Using the unnamed code with PBEsol, several runs were made to find the pressure at which Si7PbC8 (P3m1) has a volume per atom of 10.7 Å³, allowing a difference of 0.1 Å³. Only a fixed set of settings is available for the runs, namely 0, 5, 10 and 20 GPa.

The search starts at 0 GPa, where the result is 11.2 Å³. Because pressure lowers the volume per atom, and the value at this point is too high, it makes sense to move to 5 GPa. This run gave 10.9 Å³.

Following a straight line through the last two points, the target should be reached at about 8.3 GPa. At 10 GPa, the closest setting available, the result is 10.7 Å³. This meets the target of 10.7 Å³ within the tolerance, and the search ends.